The target is a band gap of 2.20 eV for AlGa7N8 (Cm), within 0.01 eV. To find the pressure that gives it, runs with PBEsol in VASP 6.6.1 were made. Runs are restricted to 0, 2, 4, 6 and 8 GPa, and no intermediate settings can be computed.

With the first setting, 0 GPa, the value is 2.13 eV.

Because the opening run already used the outermost setting and came out too low, the search could move in one direction only. The next run used 4 GPa, with the result 2.26 eV.

From a linear estimate through the last two runs, the target lies at about 2.2 GPa. The closest setting, 2 GPa, gives 2.19 eV.

With this, the search is complete after three runs.